Question: which of 8 crystals that contain silicon reaches a minimum direct gap of 1.5 eV, within 0.1 eV? I answer it one calculation at a time, with r2SCAN in GPAW.

Earlier calculations give the formation energy of each candidate:

```
candidate,formation energy (eV/atom)
Zn2SiO4 (Pbam),-2.0502
HfSiC2 (R3m),-0.1317
HfTiSi2O8 (Immm),-3.0321
Hg2SiH2O5 (Imm2),-1.2545
Si2Ge (Imm2),0.0155
Si5Ge6Pb (Cm),0.0975
Si7SnC8 (Pm),-0.1319
Si5GeSn2 (Cmm2),0.1096
```

Among crystals that contain silicon, a higher formation energy has mostly gone with a smaller minimum direct gap in earlier results. This guides my choice. I start with Si5GeSn2. Its minimum direct gap comes out at 0.4 eV. Below target. The next choice is Hg2SiH2O5, with a lower formation energy of -1.2545 eV/atom, giving 1.6 eV. Hg2SiH2O5 meets the target with 1.6 eV.